Tuning the volume per atom of SiGe2Sn (Pmm2) through the pressure

Which pressure brings the volume per atom of SiGe2Sn (Pmm2) to 24.6 Å³, give or take 0.1 Å³? Runs with GFN1-xTB in tblite 0.8.0 settle it. The available runs cover 0, 1, 2, 3 and 4 GPa and nothing in between.

We start at 4 GPa and obtain 24.3 Å³. So far the result is too low, and pressure lowers the volume per atom. That points the search toward 3 GPa, where the value becomes 24.6 Å³. The value meets the target of 24.6 Å³ within the tolerance. The search is complete after two runs.